## Matching a wanted band gap within crystals that contain lithium: a computational search

Which of 9 crystals that contain lithium has a band gap of 7.595 eV, within 0.200 eV? We calculate the band gap one candidate at a time with PBE0 in PySCF. The crystal structures were relaxed beforehand with PBE.

For all candidates, the mean atomic mass is known in advance:

```json
[
  {"candidate": "BaLiBi (P-6m2)", "mean atomic mass (u)": 117.8},
  {"candidate": "Li2Te (antifluorite)", "mean atomic mass (u)": 47.2},
  {"candidate": "Li2S (antifluorite)", "mean atomic mass (u)": 15.3},
  {"candidate": "LiBr (NiAs type)", "mean atomic mass (u)": 43.4},
  {"candidate": "Li2O (antifluorite)", "mean atomic mass (u)": 10.0},
  {"candidate": "LiCuCl2 (P3m1)", "mean atomic mass (u)": 35.3},
  {"candidate": "Li3Bi (P6_3/mmc)", "mean atomic mass (u)": 57.4},
  {"candidate": "BaLiAs (P-6m2)", "mean atomic mass (u)": 73.1},
  {"candidate": "Li2Se (antifluorite)", "mean atomic mass (u)": 31.0}
]
```

Among crystals that contain lithium, a higher mean atomic mass has mostly gone with a smaller band gap in earlier results. We use this to pick candidates.

Our first calculation, for BaLiBi, yields 1.461 eV. Since the value falls short, we try Li2Se, whose mean atomic mass is lower at 31.0 u. It gives 4.909 eV. The result is below the target. Next is Li2O, with a lower mean atomic mass of 10.0 u, giving 7.534 eV. This is the crystal we were after, which completes the search.